Matching a target mean nearest-neighbour distance within crystals that contain caesium

The question is which of 12 crystals that contain caesium reaches a mean nearest-neighbour distance of 3.768 Å, within 0.050 Å. Each candidate is calculated in turn, with MACE-MPA-0 in MACE.

Known mean atomic mass of the candidates:

```
candidate                   mean atomic mass (u)
Cs2NaMoF6 (Fm-3m)                          49.87
CsPbBr3 (Pnma)                            115.96
CsAlSe2 (Fd-3m)                            79.46
Cs2Se (P6_3/mmc)                          114.93
CsInI2 (P-3m1)                            125.38
CsCaBr3 (cubic perovskite)                 82.54
CsNa2As (Heusler)                          63.45
CsRbY2Cd2N4 (P222)                         67.70
Cs2Te (Pnma)                              131.14
CsHgCl3 (cubic perovskite)                 87.97
CsGeI3 (cubic perovskite)                 117.25
CsRbI2 (R-3m)                             118.04
```

Earlier results for crystals that contain caesium show a trend. Those with a higher mean atomic mass mostly have a larger mean nearest-neighbour distance. This guides the choice of candidates.

Start with CsRbY2Cd2N4. The run gives 2.519 Å. This is too low. The next choice is Cs2Te, whose mean atomic mass is higher, at 131.14 u. It gives 3.802 Å. This crystal meets the target. The search is complete.